Which of these 15 crystals that contain cadmium comes to a formation energy of -2.35 eV/atom, within 0.09 eV/atom? Each is calculated in turn with SevenNet-0 using SevenNet 0.13.0.

The mean atomic mass of each candidate is already known and listed below.

| candidate | structure | mean atomic mass (u) |
|---|---|---|
| Cd4Se3S | Pm | 89.8 |
| ZnCdO2 | P3m1 | 52.4 |
| Cd3Pb3Te5S | Pmmm | 135.7 |
| ZnGa2Cd2GeO8 | Cm | 45.0 |
| Cd2Co6CN | P4/mmm | 60.4 |
| Zn2CdSb2P4 | P-42m | 67.8 |
| ScInCdO4 | R3m | 48.0 |
| Mg5CdO6 | Cm | 27.5 |
| Mg2Zn2CdO5 | Cm | 37.2 |
| Cd10Hg2Te10SeS | P1 | 121.3 |
| Ba3Mg2CdB3O9F3 | R3 | 38.4 |
| AlInCdO4 | Imma | 45.5 |
| MgZn6CdO8 | Cm | 41.1 |
| MgCdCu2O4 | P3m1 | 41.0 |
| GaInCdO4 | Imma | 51.6 |

For crystals that contain cadmium, previous calculations show a trend: the mean atomic mass and the formation energy mostly rise together. A higher mean atomic mass therefore suggests a higher formation energy.

The first candidate is Cd3Pb3Te5S, with a formation energy of -0.34 eV/atom.

The result is above the target. We turn to Cd2Co6CN, whose mean atomic mass is lower at 60.4 u, and obtain 0.00 eV/atom.

The calculation for Cd2Co6CN moved away from the target. The mean atomic mass is therefore not the only guide, but the search goes on. To lower the result, we choose Mg5CdO6, whose mean atomic mass of 27.5 u is lower. The calculation gives -2.37 eV/atom.

With a value this close to the target of -2.35 eV/atom, this crystal is the answer, found after three runs.